To find which of 11 crystals that contain titanium reaches a formation energy of -0.85 eV/atom within 0.05 eV/atom, calculations with PET-OMat-S in UPET 0.3.1 are made candidate by candidate. For each candidate, earlier calculations give the mean nearest-neighbour distance shown in the table.

| candidate | structure | mean nearest-neighbour distance (Å) |
|---|---|---|
| ZrTiMoC | P-6m2 | 2.37 |
| Ti2CN | Imm2 | 2.15 |
| TiCo3Rh3Mo | P4mm | 2.57 |
| LiTi2S4 | spinel | 2.37 |
| TiTaNb5Ru7 | Amm2 | 2.66 |
| TiVCN | P4/mmm | 2.09 |
| TiNb | Cmmm | 2.83 |
| TiAgRu2 | I-4m2 | 2.74 |
| TiCrCN | R3m | 2.06 |
| Ti4NiPt3Si4 | P-43m | 2.47 |
| Ti2Nb3CrN6 | Cm | 2.10 |

Earlier results for crystals that contain titanium show that those with a larger mean nearest-neighbour distance mostly have a higher formation energy, which guides the choice among these candidates.

For LiTi2S4, the first candidate, the result is -1.37 eV/atom. Since the result is too low, the next candidate has a larger mean nearest-neighbour distance. This is TiTaNb5Ru7, at 2.66 Å, and it gives -0.28 eV/atom. Linear estimation from the last two results suggests a mean nearest-neighbour distance of about 2.51 Å. Nearest among those left is Ti4NiPt3Si4, with 2.47 Å, which gives -0.89 eV/atom. Since this is within the tolerance of the target value, this crystal is the one that was looked for, found after three runs.